The question addressed here is at which thickness of a film with (0001) faces the mean nearest-neighbour distance of Ti (hcp) reaches 2.807 Å, within 0.003 Å, and it is answered by MACE-MPA-0 calculations in MACE 0.3.16. Calculations are available only at 7, 11.6, 16.2 and 20.9 Å, so the answer can be given only in terms of these settings.

A first calculation at 20.9 Å gives a value of 2.838 Å. With the first run at one end of the range producing a value that was too high, only settings lying on one side were left to examine. Of these, 16.2 Å came next, and the result was 2.825 Å. This is closer to the target but still short of it, and the search therefore continues in the same direction at 7 Å, which yields 2.779 Å. With the target lying between the values found at 7 Å and 16.2 Å, the search continues at 11.6 Å, between these two settings, where the result is 2.808 Å. No further calculation is required, as this result already lies within the tolerance.